The aim was to find, among 10 crystals of space group P2/m that contain copper, one whose longitudinal speed of sound is 4.9 km/s to within 0.1 km/s. I used EAM in LAMMPS and calculated one candidate at a time.

I start from the mean nearest-neighbour distances obtained in earlier calculations, which the table below gives for each candidate.

```
candidate,mean nearest-neighbour distance (Å)
Co2CuPt,2.55
Co3Ni2Cu3,2.50
FeNi2Cu,2.51
NiCu2Ag,2.65
Co2NiCu,2.51
Co4NiCu2Pt,2.51
Ni2CuAu5,2.70
NiCu2Au,2.60
Co3Cu5,2.52
Ni2Cu3Au3,2.61
```

I relied on a trend seen in earlier results for crystals of space group P2/m that contain copper: where the mean nearest-neighbour distance is larger, the longitudinal speed of sound mostly falls.

The first candidate is Co2CuPt, and its longitudinal speed of sound comes out as 4.4 km/s.

Since the result is too low, the next candidate has a smaller mean nearest-neighbour distance. I chose Co3Ni2Cu3 (2.50 Å), which gives 5.3 km/s.

A straight line through the last two results puts the target at a mean nearest-neighbour distance of about 2.52 Å. Of the remaining candidates, Co3Cu5 comes nearest, at 2.52 Å. It gives 4.9 km/s.

This crystal meets the target of 4.9 km/s, and I ended the search here.